**Candidates among crystals that contain zirconium with a prescribed formation energy**

We sought, among 11 crystals that contain zirconium, one with a formation energy of -1.5329 eV/atom, within 0.1000 eV/atom. The formation energy was calculated for one candidate at a time, using PBE in VASP.

Below, the candidates are listed together with their mean nearest-neighbour distance, taken from earlier calculations.

| candidate | mean nearest-neighbour distance (Å) |
|---|---|
| ZrHfHg2Si2 (P-3m1) | 2.80 |
| Sr2Zr2Se5O (Amm2) | 2.60 |
| ZrGe2Sn (P3m1) | 2.80 |
| LiZrS2 (R3m) | 2.62 |
| ZrSnPb2O6 (P4/mmm) | 2.24 |
| Ba2ZrTiO6 (P4mm) | 2.20 |
| ZrTiNb2Si4 (Pmm2) | 2.63 |
| ZrHfTi2Si4Ge4 (C2) | 2.65 |
| ZrHf2TiO8 (P2/m) | 2.05 |
| Zr2VCN2 (P3m1) | 2.21 |
| ZrV3Si4 (Pmm2) | 2.53 |

Earlier results for crystals that contain zirconium show that those with a larger mean nearest-neighbour distance mostly have a higher formation energy, and this trend guided the choice of candidates. With Sr2Zr2Se5O as the first candidate, the formation energy is -1.7443 eV/atom. With the value below the target, we turned to ZrHfTi2Si4Ge4, whose mean nearest-neighbour distance is larger at 2.65 Å, giving -0.4575 eV/atom. Following the linear estimate of about 2.61 Å for the mean nearest-neighbour distance, the next candidate was LiZrS2 (2.62 Å), which yields -1.5194 eV/atom. This crystal is therefore the one sought, and the search ended after three runs.